In this example, runs with PBEsol in SIESTA are made at different settings of biaxial strain in the (0001) plane until the minimum direct gap of ZrSiO4 (P6_3mc) lies within 0.01 eV of 5.21 eV. For this question, the available settings are 0, +1, +2 and +3 % only.

Starting at 0 %, the calculation gives 5.41 eV. An extreme setting was used first, and the value it produced is above the target. Because no setting lies further out, the search proceeds inward to +1 %, which gives 5.37 eV. The value moved toward the target without reaching it, so we continue to +2 %. The result is 5.30 eV. A straight line through the last two runs reaches the target at about +3.3 %. The nearest available setting is +3 %, which gives 5.21 eV. This is within the tolerance, so the search ends.